**Matching the density to a target across crystals of space group P6/mmm that contain molybdenum**

Task: among 9 crystals of space group P6/mmm that contain molybdenum, find one with a density of 10.2 g/cm³ ± 0.2 g/cm³. Each candidate is calculated separately with PBEsol in VASP 6.6.1. Already available for every candidate is its mean atomic mass:

| candidate | mean atomic mass (u) |
|---|---|
| MoB2 | 39.2 |
| WMoO6 | 47.0 |
| MoSeO6 | 33.9 |
| MoTeO6 | 39.9 |
| Al2Mo | 50.0 |
| Mo | 96.0 |
| ReMoO6 | 47.3 |
| Cu2Mo | 74.3 |
| MoP2 | 52.6 |

In earlier results for crystals of space group P6/mmm that contain molybdenum, mean atomic masses and densities mostly rise together: a higher mean atomic mass, a higher density. The selection follows this trend.

The calculation for MoSeO6, the first candidate, yields 4.1 g/cm³. Below the target. Next is Mo, whose mean atomic mass is higher at 96.0 u, with a result of 10.2 g/cm³. This is the crystal that was looked for. Total: two runs.